For WSeS (single layer), the strain along a shortest lattice vector under uniaxial stress that gives a band gap of 2.065 eV, within 0.010 eV, is sought with HSE06@PBE calculations in GPAW 26.7.0. Before these calculations, each structure was relaxed with r2SCAN. The search is limited to runs at 0, +1, +2 and +4 %.

The first run, at 0 %, gives 2.150 eV. The first run used the extreme setting and gave a value that is too high, so only settings on one side remain. The next is +2 %, which gives 2.027 eV.

A straight line through the last two runs reaches the target at about +1.4 %. The nearest available setting, +1 %, gives 2.088 eV. No available setting hits 2.065 eV. The results for the neighbours +1 % and +2 % bracket it without either falling within tolerance. The best is +1 % at 2.088 eV. Linear interpolation estimates about +1.4 %.